At which biaxial strain in the (001) plane does the density of Ge2SnN4 (Imma) reach 6.72 g/cm³? A deviation of 0.02 g/cm³ is allowed. The runs use PBEsol in the unnamed code. The settings at which a calculation may be performed are restricted to -2, -1, 0, +1 and +2 %.

The search begins at −1 %. There the value is 6.95 g/cm³. So far the result was too high. It is known that stretching a crystal usually lowers its density. That pointed to 0 % as the next setting. The run gave 6.87 g/cm³. The last two runs give a straight line. That line hits the target at roughly +1.9 %. So the next run is at +2 %. It yields 6.72 g/cm³. The value is close enough to the target. No further runs are needed.

The table shows each run in turn. The first row is the first run made.

```
strain (%),density (g/cm³)
-1,6.95
0,6.87
2,6.72
```